Density of SiGe (zinc blende) as a function of share of Ge replaced by Sn

Target: a density of 4.390 g/cm³ ± 0.030 g/cm³ for SiGe (zinc blende), by adjusting the share of Ge replaced by Sn. Calculations: r2SCAN, the unnamed code. The calculations can be run at 0, 25, 50, 75 and 100 % and at no other settings.

The search begins at 100 %, with a result of 4.474 g/cm³. 75 % is tried next and gives 4.372 g/cm³. It was the only direction left, because the first run used an extreme setting and its value was too high.

This matches the target of 4.390 g/cm³ within tolerance. The search stops after two runs. The runs suggest, by interpolation, that exactly 4.390 g/cm³ lies at about 79.4 %.